# Searching crystals of the WC type for a wanted density of states near the Fermi level

The question: which of 12 crystals of the WC type has a density of states near the Fermi level of 0.150 states/eV per atom, within 0.020 states/eV per atom? The density of states near the Fermi level is calculated with PBE in ABINIT, one candidate at a time. Previous calculations already give one property for each candidate. That property is the mean nearest-neighbour distance. The table shows it.

```json
[
  {"candidate": "MgPt", "mean nearest-neighbour distance (Å)": 2.732},
  {"candidate": "PtMo", "mean nearest-neighbour distance (Å)": 2.786},
  {"candidate": "TaN", "mean nearest-neighbour distance (Å)": 2.236},
  {"candidate": "TaAl", "mean nearest-neighbour distance (Å)": 2.871},
  {"candidate": "AlSb", "mean nearest-neighbour distance (Å)": 3.129},
  {"candidate": "TaP", "mean nearest-neighbour distance (Å)": 2.541},
  {"candidate": "GaN", "mean nearest-neighbour distance (Å)": 2.184},
  {"candidate": "TaCu", "mean nearest-neighbour distance (Å)": 2.795},
  {"candidate": "WC", "mean nearest-neighbour distance (Å)": 2.208},
  {"candidate": "AlP", "mean nearest-neighbour distance (Å)": 2.566},
  {"candidate": "TiC", "mean nearest-neighbour distance (Å)": 2.215},
  {"candidate": "SiC", "mean nearest-neighbour distance (Å)": 2.095}
]
```

Among crystals of the WC type, a larger mean nearest-neighbour distance mostly goes with a higher density of states near the Fermi level. Earlier results show this. It guides which candidate to try next. The first candidate is MgPt. Its density of states near the Fermi level comes out as 0.455 states/eV per atom. We are above the target. We pick a crystal with a smaller mean nearest-neighbour distance. That is TaN, with 2.236 Å, and it gives 0.034 states/eV per atom. The result is too low. TaP has a larger mean nearest-neighbour distance, namely 2.541 Å. It comes out at 0.156 states/eV per atom. That crystal meets the target of 0.150 states/eV per atom. The search ends after three runs.